Setting the band gap of ScVO4 (I4_1/amd) by biaxial strain in the (110) plane

The goal is the biaxial strain in the (110) plane at which ScVO4 (I4_1/amd) has a band gap of 2.487 eV, to within 0.009 eV. Each run uses PBEsol in VASP 6.6.1. Calculations can be done for -3, -1.5, 0, +1.5 and +3 % and for no other setting.

The first setting tried is −1.5 %. It yields 2.634 eV. The value is too high, and one point gives no direction. A second run at 0 % gives 2.587 eV.

Assuming a straight line through the last two runs, the target falls at about +3.2 %. The nearest setting, +3 %, gives 2.487 eV. The target is 2.487 eV, and this result lies within the tolerance. We stop here.